Setting the density of NaF (rock salt) by adjusting the pressure

We look for the pressure that brings the density of NaF (rock salt) to 2.968 g/cm³, allowing a deviation of 0.010 g/cm³. Each run uses PBEsol in VASP. The available settings are 0, 1.5, 3 and 4.5 GPa, and no other values can be run.

The first run, at 0 GPa, gives 2.813 g/cm³. It is known that pressure raises the density. Since the value so far is too low, this points the search toward 1.5 GPa, and that setting gives 2.894 g/cm³.

A linear estimate based on the last two runs gives about 2.9 GPa. Running at the nearest setting, 3 GPa, yields 2.967 g/cm³. Since this value lies within the tolerance, no further run is needed.